**Tuning the density of NaBr (rock salt) by pressure**

Find the pressure at which NaBr (rock salt) has a density of 3.766 g/cm³, within 0.030 g/cm³. The runs use PBEsol in VASP. We may compute the crystal at 0, 2, 4 and 6 GPa and at no other setting.

At 6 GPa, the first run gives 3.944 g/cm³.

The value is too high. We know that pressure raises the density, so 4 GPa is the setting to try, and it yields 3.767 g/cm³.

Close enough to 3.766 g/cm³, within the tolerance. Done.